### Finding the biaxial strain in the (001) plane at which K6TaNbSe16 (C2) reaches the wanted in-plane stress

You want to know what biaxial strain in the (001) plane brings the in-plane stress of K6TaNbSe16 (C2) to -0.16 GPa, give or take 0.01 GPa. I find out with SevenNet-0 in SevenNet 0.13.0. I can run the calculations at -2, -1, +1 and +2 % and at no other settings.

At -1 %, the first run comes out at -0.09 GPa. So far the value comes out too high. I choose -2 % next because more stretching needs more tensile stress, and it gives -0.16 GPa. That is within the tolerance, and the search stops here.